Tuning the volume per atom of FePd (CsCl type) by pressure

Calculations with PBEsol in the unnamed plane-wave code were used to determine at which pressure the volume per atom of FePd (CsCl type) came to 13.490 Å³, within 0.020 Å³. Runs could be performed only at 0, 1.5, 3 and 4.5 GPa.

The search began at 1.5 GPa, which gave 13.394 Å³. Because pressure lowers the volume per atom, and the value obtained so far was too low, the appropriate next setting was 0 GPa. It gave 13.501 Å³.

The result lay within the tolerance of the target, so the search for 13.490 Å³ was complete after two runs. By interpolation between the runs, the value of exactly 13.490 Å³ would have been obtained at about 0.15 GPa.